The biaxial strain in the (110) plane at which Si (diamond) reaches the wanted strain normal to the plane

We looked for the biaxial strain in the (110) plane that brings the strain normal to the plane of Si (diamond) to 1.355 %, with a tolerance of 0.200 %, using SCAN in GPAW. Our choice was restricted to the settings we could actually run, which were -3, -1.5, +1.5 and +3 %.

The first run, at −3 %, gives 1.691 %. Since a crystal that is stretched in a plane usually gets thinner across it and our value was too high, it made sense to try −1.5 % next. That run gave 0.786 %. In the end no setting worked. The settings −3 % and −1.5 % are neighbours, and 1.355 % falls between their results, yet both miss the tolerance. The nearest is −3 %, giving 1.691 %, and a linear interpolation puts the target at roughly −2.4 %.